## Adjustment of pressure to meet a bulk modulus specification for InAs (zinc blende)

Question: at which pressure does the bulk modulus of InAs (zinc blende) reach 69.42 GPa, within 1.00 GPa? Calculations with PBEsol in VASP are used to answer it. Runs are available only at 0, 1.5, 3 and 4.5 GPa.

Run 1 was made at 1.5 GPa and gave 62.64 GPa. That is too low, and one run does not show which way to go. A second run at 0 GPa gives 55.55 GPa.

The next setting comes from a straight line through the last two runs, which hits the target at roughly 2.9 GPa. Nearest available is 3 GPa, with 69.36 GPa. That is within tolerance of the target, so the search stops here.